Share of In replaced by Al as a handle on the mean nearest-neighbour distance of GaIn2Sb3 (Cc)

In this exercise, the share of In replaced by Al is varied until the mean nearest-neighbour distance of GaIn2Sb3 (Cc) lies within 0.003 Å of 2.697 Å. The mean nearest-neighbour distance is calculated with PBE in CP2K. For this exercise, the available settings are limited to 0, 25, 75 and 100 %.

A first calculation at 0 % yields 2.759 Å.
Since the starting setting was an extreme one and its result came out too high, the search can only move in one direction. Trying 75 % gives 2.708 Å.
Drawing a straight line through the last two results gives an estimate of about 91 %. We run at 100 %, the nearest available setting, and get 2.696 Å.
The target of 2.697 Å is now met within the tolerance, and the search is complete.